One candidate at a time, PBEsol calculations in GPAW 26.7.0 give the extinction coefficient at 589 nm of 8 crystals that contain indium until one reaches 0.499, within 0.050.

Known from earlier calculations, the minimum direct gap values of the candidates are as follows.

\begin{tabular}{lrr}
\hline
candidate & structure & minimum direct gap (eV) \\
\hline
TaNbIn2O8 & P2 & 3.54 \\
In3Os & P4\_2/mnm & 0.67 \\
GaInAg2S4 & I-42m & 0.29 \\
LaInO3 & cubic perovskite & 2.22 \\
Li2GaInS4 & I-42m & 1.98 \\
In2Te3 & I4\_1md & 1.23 \\
Sc2In2P3F3 & C2 & 0.44 \\
GaInS3 & Cc & 1.22 \\
\hline
\end{tabular}

In earlier results on crystals that contain indium, minimum direct gaps and extinction coefficients at 589 nm mostly move in opposite directions: a larger minimum direct gap, a lower extinction coefficient at 589 nm. That guides the choice.

1. The first candidate is TaNbIn2O8. Its extinction coefficient at 589 nm comes out as 0.000.
2. Too low. A crystal with a smaller minimum direct gap comes next: LaInO3, at 2.22 eV. It gives 0.008.
3. The last result is below the target, so the search moves to a smaller minimum direct gap. In2Te3, with 1.23 eV, gives 0.459.

That matches 0.499 within the tolerance, so this is the crystal.